A target Debye temperature among crystals of space group Amm2

This search goes through 10 crystals of space group Amm2 to find a Debye temperature of 200.28 K, within 10.00 K. One candidate is calculated at a time, using PET-MAD-S 1.6 in UPET.

Known values of the volume per atom, from earlier calculations, are listed for each candidate below.

| candidate | volume per atom (Å³) |
|---|---|
| Zn4TeSe3 | 24.15 |
| BaLaAuSi3 | 24.12 |
| ScVPb2O6 | 13.65 |
| AlIn3Sb2P2 | 28.64 |
| IrMoO5 | 12.93 |
| Nb6SiC2N3 | 12.11 |
| SiGe4SnPb2 | 28.42 |
| Zn4In2CuAgSe8 | 24.43 |
| Ca2AgPb | 28.92 |
| Zn4TeS3 | 21.74 |

The search relies on a trend seen in earlier results for crystals of space group Amm2. Those with a larger volume per atom mostly have a lower Debye temperature. ScVPb2O6 is calculated first. The result is 329.70 K. The result is above the target. A crystal with a larger volume per atom is next, Zn4TeS3 at 21.74 Å³, and it gives 305.43 K. That is too high, so the next candidate has a larger volume per atom: SiGe4SnPb2, with 28.42 Å³. It gives 215.33 K. The value lies above the target, so the next candidate needs a larger volume per atom. Ca2AgPb, with 28.92 Å³, gives 203.42 K. This crystal is the one that was looked for, and the search ends after four runs.